# Which thickness of a film with (110) faces gives CdSe (zinc blende) the band gap we want

Take CdSe (zinc blende). Which thickness of a film with (110) faces gives it a band gap of 1.8 eV, to within 0.1 eV? We'll find out by running LDA in PySCF. Structures first, then these numbers. The structures were relaxed with r2SCAN. The choices are 4.4, 6.6, 8.8 and 11 Å. Those are the only settings we can run.

Start with 6.6 Å. It comes out at 1.4 eV.
We're below the target. Which way to move? One run can't say. So we try 11 Å, and get 1.1 eV.
Oops, further off than before. We go the other way, to 4.4 Å. It gives 1.9 eV.
That is within the tolerance. We stop here.